**Searching crystals of space group P-42_1m that contain oxygen for a given elastic constant C13**

Goal: an elastic constant C13 of 83.6 GPa, with a tolerance of 4.0 GPa. Candidates: 12 crystals of space group P-42_1m that contain oxygen. Method: MACE-MPA-0 in MACE 0.3.16, one crystal per run. The volume per atom of every candidate is known from earlier calculations and listed below.

```
candidate   volume per atom (Å³)
SiGeO4                     8.864
TiTaO4                    11.485
TaVO4                     11.531
PtIrO4                    11.182
NbVO4                     11.655
TiRuO4                    10.820
HfGeO4                    11.122
RuPbO4                    12.974
Y2Si3N4O3                 11.994
IrRuO4                    11.034
Lu2Si3N4O3                11.585
TiVO4                     10.546
```

Among crystals of space group P-42_1m that contain oxygen, those with a larger volume per atom mostly have a lower elastic constant C13, according to earlier results. The choice follows that. A first run on PtIrO4 returns an elastic constant C13 of 155.5 GPa. To bring the value down, the next candidate has a larger volume per atom: RuPbO4 (12.974 Å³). It returns 85.3 GPa. The search ends here, after two runs. This crystal is the one sought.